Using r2SCAN in the unnamed code, we search 12 gallium-doped crystals for one with a substitution energy of 1.5 eV, allowing a deviation of 0.1 eV. Candidates are calculated one at a time.

For each candidate we already have the change in volume per atom from previous calculations:

```
candidate	crystal structure	defect	change in volume (%)
Hf5Si3	P6_3/mcm	Ga-doped, cell of 32 atoms	0.465
CdSiP2	I-42d	Ga-doped, cell of 32 atoms	0.844
Ti2AlN	P6_3/mmc	Ga-doped, cell of 32 atoms	-0.155
BiFeO3	R3c	Ga-doped, cell of 40 atoms	-0.155
Zn5Se2S3	I-4m2	Ga-doped, cell of 50 atoms	0.984
TiNbAl6	C2/m	Ga-doped, cell of 24 atoms	-0.211
AlIn5AsP5	P3m1	Ga-doped, cell of 48 atoms	0.011
In6AsP5	C222	Ga-doped, cell of 24 atoms	-1.904
MgCu3Se2S2	P3m1	Ga-doped, cell of 32 atoms	-0.749
InAs	wurtzite	Ga-doped, cell of 36 atoms	-1.210
MgZnSe2	R3m	Ga-doped, cell of 28 atoms	1.623
NiSi	Pnma	Ga-doped, cell of 32 atoms	0.700
```

We can narrow the search with a trend seen in earlier results for gallium-doped crystals: those with a larger change in volume per atom mostly also have a higher substitution energy. We begin with Ga-doped Ti2AlN. Its substitution energy comes out as -0.1 eV. That is too low. Moving to a larger change in volume per atom, we take Ga-doped MgZnSe2, whose change in volume per atom is 1.623 %. Its result is 1.5 eV. Since this is close enough to 1.5 eV, we have found the crystal and stop here after two runs.